# Effect of pressure on the volume per atom of Na2Li2TeSe3 (P3m1)

The question is which pressure brings the volume per atom of Na2Li2TeSe3 (P3m1) to 22.936 Å³, within 0.070 Å³. It is answered with r2SCAN in VASP 6.6.1. Values are available at 0, 0.5, 1 and 1.5 GPa. Other settings have no entries.

The first run, at 0 GPa, gives 23.916 Å³. So far the result is too high. We know that pressure lowers the volume per atom. This points to 1 GPa, which gives 23.074 Å³. The last step helped, but not enough. Next is 1.5 GPa. It gives 22.709 Å³. No available setting works. 1 GPa gives a result on one side of 22.936 Å³ and 1.5 GPa on the other. They are neighbours. Both miss the tolerance. The nearest result is 23.074 Å³, from 1 GPa. Interpolating between the two gives about 1.19 GPa.

The runs are listed here in the order they were made.

<table>
<tr><th>pressure (GPa)</th><th>volume per atom (Å³)</th></tr>
<tr><td>0</td><td>23.916</td></tr>
<tr><td>1</td><td>23.074</td></tr>
<tr><td>1.5</td><td>22.709</td></tr>
</table>